We seek the biaxial strain in the (010) plane at which KFeTe2 (C2/c) has a maximum atomic spin moment of 2.889 μB, within 0.006 μB. The answer comes from PBEsol calculations in GPAW. The crystal structures had been relaxed with PBE before these calculations. Only the settings -1.5, 0, +1.5 and +3 % are available for runs.

First, a run at 0 %. It gives 2.848 μB.
The result falls short of the target. We need a second point to find the direction. At −1.5 % we get 2.808 μB.
By a linear estimate from the last two runs, the target lies near +1.5 %. The closest setting is +1.5 %. Its result is 2.885 μB.
The result lies within the tolerance. No further runs are needed.